We used the unnamed code with PBEsol to work out which pressure gave Si3Ge3N8 (Pm) a band gap of 3.42 eV, allowing 0.01 eV either way. Only the settings 0, 2, 4 and 6 GPa are admissible for the calculations.

We started at 0 GPa and got 3.23 eV.

That first run, at the outermost setting, gave a value that was too low. Nothing lay past it, so we went the other way to 2 GPa, and the result was 3.33 eV.

We drew a straight line through the last two points, which hit the target near 3.8 GPa. We ran at 4 GPa, the closest setting we had, and got 3.42 eV.

So we had hit the target within the tolerance and stopped.